For SiGeSn2 (P3m1), the Fermi velocity should be 4.9 ×10⁵ m/s, within 0.1 ×10⁵ m/s. Which strain along [0001] under uniaxial stress gives this? PBEsol calculations in GPAW are used to find out. The structures come from an earlier relaxation with PBE. We can run the calculation at 0, +1, +2 and +3 % only.

The first run is at 0 %. It gives 4.2 ×10⁵ m/s. Run one used an end setting and came out too low. That leaves settings on one side only. Next is +1 %, which gives 4.4 ×10⁵ m/s. The last two runs give a straight line. It reaches the target at about +3.5 %. We run at +3 %, the nearest setting, and get 4.9 ×10⁵ m/s. The result is close enough to 4.9 ×10⁵ m/s. The search ends after three runs.